**Screening crystals of three elements by minimum optical phonon frequency**

Among 12 crystals of three elements, one with a minimum optical phonon frequency of 104.25 cm⁻¹ to within 3.00 cm⁻¹ is sought. Each candidate in turn is calculated with SevenNet-0 in SevenNet.

For each candidate the bulk modulus is already known from earlier work of this kind and appears in the table that follows.

```
candidate,structure,bulk modulus (GPa)
Ni8Si3Ge5,Pm,141.4
Ca3PbF8,Pm-3m,74.2
AlCo2W,P4/mmm,228.9
Cu2PF,P-4m2,94.9
PtIrO4,Cmmm,232.4
YCo4Ni,P-6m2,147.6
Mg4Ta2Se9,P-3c1,50.8
GaIn3Sb4,P-43m,36.5
Zr3HfO8,P2,152.5
TaAuO4,P2/c,52.5
Ba2IN,R-3m,36.4
Pd4Si3Ge,P2_1/m,129.4
```

For crystals of three elements, previous results indicate that the minimum optical phonon frequency is mostly higher where the bulk modulus is higher. The search uses this to select candidates.

First, GaIn3Sb4 is calculated. Its minimum optical phonon frequency comes out as 48.35 cm⁻¹. Since the value is too low, Zr3HfO8 is chosen next for its higher bulk modulus of 152.5 GPa. It yields 104.78 cm⁻¹. The result agrees with 104.25 cm⁻¹ within the tolerance, which identifies this crystal as the one sought.